Which of 9 crystals of three elements has a mean nearest-neighbour distance of 2.2327 Å, within 0.0200 Å? Mean nearest-neighbour distance is calculated for one candidate at a time with PET-OMat-S+D3(BJ) in UPET 0.3.1.

The following table lists the known mean atomic mass of each candidate.

| candidate | mean atomic mass (u) |
|---|---|
| ZrHf2Se6 (P-31m) | 102 |
| Li2ZrN2 (P-3m1) | 27 |
| Sc4InN5 (Immm) | 36 |
| Y2SeS2 (P-3m1) | 64 |
| MgSnO2 (P4/nmm) | 44 |
| ZnBeSe2 (P3m1) | 58 |
| GaIn2As3 (I-4m2) | 87 |
| LiTaO3 (Cmcm) | 47 |
| ZnCd5S6 (P31m) | 68 |

For crystals of three elements, earlier results indicate that the mean nearest-neighbour distance is mostly larger where the mean atomic mass is higher. Candidates are selected accordingly. Y2SeS2 is calculated first. Result: 2.6042 Å. The value is too high. Li2ZrN2, whose mean atomic mass is lower at 27 u, is calculated next and gives 2.0981 Å. A straight line through the last two results puts the target at a mean atomic mass of about 37 u. Of the candidates left, Sc4InN5 comes nearest, at 36 u, and it gives 2.2268 Å. This is the crystal being searched for, and the search ends.